Selecting one of the crystals that contain tantalum by its maximum zone-centre phonon frequency without LO shift

Among 13 crystals that contain tantalum, we seek one whose maximum zone-centre phonon frequency without LO shift is 248.3 cm⁻¹, to within 30.0 cm⁻¹. Each candidate is calculated in turn with MACE-MPA-0, using MACE 0.3.16. For each candidate, the mean nearest-neighbour distance has already been calculated. The table gives these values.

| candidate | structure | mean nearest-neighbour distance (Å) |
|---|---|---|
| Ta3AlC4 | Cmmm | 2.204 |
| TaNbRu3W | P4mm | 2.700 |
| TaAl6W | C2/m | 2.631 |
| Ta2Nb3C5 | Immm | 2.235 |
| TaNbAg2S6 | Pmc2_1 | 2.397 |
| Ta2Se5 | Cmmm | 2.497 |
| Li2ScTaRh4 | R-3m | 2.594 |
| HfTaNbC3 | P3m1 | 2.252 |
| Ta3Nb3Pb2 | R32 | 2.746 |
| MgTa2Au | Pmmm | 2.775 |
| TaSbP4O10 | Pc | 1.667 |
| CaZrTa2O8 | C2 | 1.972 |
| Y2TaNO8 | Cm | 1.848 |

Earlier results for crystals that contain tantalum show that those with a larger mean nearest-neighbour distance mostly have a lower maximum zone-centre phonon frequency without LO shift. This guides the choice of the next candidate.

1. The search starts at TaSbP4O10, whose calculated maximum zone-centre phonon frequency without LO shift is 934.2 cm⁻¹.
2. Since the value is too high, the next candidate should have a larger mean nearest-neighbour distance. We choose HfTaNbC3 (2.252 Å), which gives 637.4 cm⁻¹.
3. This is too high, so a crystal with a larger mean nearest-neighbour distance is taken next: Li2ScTaRh4, with a mean nearest-neighbour distance of 2.594 Å. It gives 437.6 cm⁻¹.
4. As the result is too high, we proceed to MgTa2Au, whose mean nearest-neighbour distance of 2.775 Å is larger. The calculation gives 265.5 cm⁻¹.

The value is within the tolerance of the target, and this crystal is the one sought.